**Control of mean nearest-neighbour distance in CuBi2 (I4/mcm) by thickness of a film with (101) faces**

At which thickness of a film with (101) faces does the mean nearest-neighbour distance of CuBi2 (I4/mcm) come to 2.726 Å, within 0.001 Å? This question is addressed by PBEsol calculations performed with VASP. The search is restricted to the discrete settings 4.4, 6.6, 8.8 and 11 Å.

Starting at 4.4 Å, we obtain 2.605 Å.

Because the first run, performed at the limiting setting, fell short of the target, the search is confined to one side, and 6.6 Å is evaluated next, yielding 2.712 Å.

Moving further in the same direction, to 11 Å, is required, as the last step did not go far enough. The result is 2.729 Å.

With the target bracketed by 6.6 Å and 11 Å, the next calculation is performed at 8.8 Å, giving 2.726 Å.

Agreement with 2.726 Å is thus achieved within the tolerance, concluding the search after four runs.